This search looks for the share of N replaced by As that brings the mean nearest-neighbour distance of ZrN (rock salt) to 2.415 Å within 0.020 Å. All runs use r2SCAN in the unnamed code. Only the settings 0, 25, 50, 75 and 100 % were available for the runs.

At 50 %, the first run yields 2.543 Å. Since the value is above the target and a single run gives no direction, a second run follows at 75 %, giving 2.645 Å.

Linear estimation from the last two runs gives about 19 %. At 25 %, the closest setting available, the result is 2.429 Å. That result lies close enough to 2.415 Å, so no further run is needed.

Below, the runs are collected in the order in which they were performed.

<table>
<tr><th>share replaced (%)</th><th>mean nearest-neighbour distance (Å)</th></tr>
<tr><td>50</td><td>2.543</td></tr>
<tr><td>75</td><td>2.645</td></tr>
<tr><td>25</td><td>2.429</td></tr>
</table>